Which of 11 single layers has an ionisation energy of 6.84 eV, within 0.10 eV? We calculate the ionisation energy of one candidate at a time with PBE0@PBE in GPAW. A prior relaxation with PBE+D3(BJ) fixes the crystal structures used here.

The table below shows the band gap of every candidate, taken from earlier calculations.

```
candidate   band gap (eV)
ZrHfS4               2.75
GaSBr                3.01
Zr2HfSe6             1.91
In8Te2Se5S           2.93
GeSnS4               2.46
ZnCdCl4              6.22
NbS2Cl2              3.28
Sn3Se2S4             2.36
MgZnCl4              6.88
LiIO4                5.45
Bi4Se3S3             2.18
```

In earlier results for single layers, candidates whose band gap is larger mostly have an ionisation energy that is higher. This guides which one the search tries. The first candidate is ZnCdCl4, and its ionisation energy comes out at 9.21 eV. That is too high, so we pick a crystal with a smaller band gap: GaSBr, with 3.01 eV. It gives 7.32 eV. On a straight line, the target sits at a band gap around 2.19 eV. We pick Bi4Se3S3, whose band gap of 2.18 eV comes closest, and obtain 6.83 eV. This crystal fits the target, and the search finishes after three runs.